**Search over strain along [001] under uniaxial stress for a target uniaxial stress in TiNbSi4 (F222)**

At which strain along [001] under uniaxial stress does the uniaxial stress of TiNbSi4 (F222) come to -3.7 GPa, within 0.6 GPa? We answer this with calculations using PBEsol in VASP 6.6.1. Runs are possible only at -1.5, -0.75, +0.75 and +1.5 %, and the search therefore stays within this set.

Starting at -1.5 %, we find -6.7 GPa. The current value is too low. Since more stretching needs more tensile stress, the search moves to +0.75 %, which gives 3.1 GPa.

The last two runs define a line that meets the target at roughly -0.81 %. We take the nearest setting, -0.75 %, and get -3.3 GPa. The result meets the target of -3.7 GPa within the tolerance, so the search stops here.